**ZrHfCN (P3m1): density against strain along [1-100] under uniaxial stress**

This search varies the strain along [1-100] under uniaxial stress for ZrHfCN (P3m1). The target is a density of 10.32 g/cm³, give or take 0.01 g/cm³. The calculations use PBEsol in VASP. Runs are possible only at -2.4, -1.2, 0, +1.2 and +2.4 %.

First run: at +1.2 %, the value is 10.11 g/cm³. So far the result is too low. Since stretching a crystal usually lowers its density, the next run uses -1.2 %. The result is 10.25 g/cm³. By a linear estimate, the target lies at about -2.4 %. The next run is at -2.4 %, the nearest available setting. It yields 10.32 g/cm³. This is close enough to the target of 10.32 g/cm³. The search is complete.